**Change in volume per atom of point defects in crystals that contain arsenic: screening for a target value**

Task: among 11 point defects in crystals that contain arsenic, find one with a change in volume per atom of 1.0 % ± 0.1 %. Candidates are calculated one by one with PBE in CP2K. From earlier calculations, the distance to the site's neighbours is available for every candidate. These values are tabulated below.

| candidate | crystal structure | defect | mean distance to neighbours (Å) |
|---|---|---|---|
| NiIrAs | P4/nmm | 12.5% Cu | 2.636 |
| Ga3Sb2As | P3m1 | Ge-doped, cell of 24 atoms | 2.722 |
| Al3As2P | P3m1 | Ge-doped, cell of 24 atoms | 2.511 |
| Al4SbAs3 | Pmm2 | Bi-doped, cell of 32 atoms | 2.702 |
| SrNiAgAs2 | I-4m2 | 10% P, +2% biaxial strain in the (001) plane | 2.423 |
| BAs | zinc blende | Ge-doped, cell of 32 atoms | 2.095 |
| In3AsPN | P3m1 | C-doped, cell of 24 atoms | 2.310 |
| SrPd2As2 | I4/mmm | Ba-doped, cell of 25 atoms | 3.456 |
| Nb6AsP5 | C2 | 5.56% Ti | 2.548 |
| Al2AsP | P3m1 | N-doped, cell of 48 atoms | 2.072 |
| In2SbAs | R3m | 12.5% Se | 2.849 |

Previous results show that, for point defects in crystals that contain arsenic, the distances to the site's neighbours and changes in volume per atom mostly rise together: a larger distance to the site's neighbours goes with a larger change in volume per atom. The choice was made accordingly.

Starting with NiIrAs with 12.5% Cu, a change in volume per atom of 0.8 % is obtained. To raise the value, Bi-doped Al4SbAs3 is calculated (distance to the site's neighbours 2.702 Å, larger): 0.6 %. Bi-doped Al4SbAs3 does not follow the rule of thumb: its result moved away from the target. Factors besides the distance to the site's neighbours matter. Search continued. To raise the value, Ge-doped Ga3Sb2As is calculated (distance to the site's neighbours 2.722 Å, larger): 1.0 %. The crystal sought is therefore this one. No further candidates were examined.